# Adjustment of biaxial strain in the (001) plane to reach the required minimum direct gap of Sc2GeTe2Se2 (I-4m2)

For Sc2GeTe2Se2 (I-4m2), the biaxial strain in the (001) plane is varied until the minimum direct gap equals 0.903 eV within 0.008 eV. Each run is an mBJ calculation in VASP. Before these calculations, all structures had been relaxed with r2SCAN. The set of permitted settings is -2, -1, 0, +1 and +2 %. Runs outside this set are not possible.

Run 1 at -2 %: 0.862 eV. Result of the first run, made at an extreme setting: too low. This leaves settings on one side only. -1 % is run next and gives 0.907 eV. The result meets the target of 0.903 eV within tolerance. The search ends after two runs. Interpolated between runs, the value would be exactly 0.903 eV at roughly -1.09 %.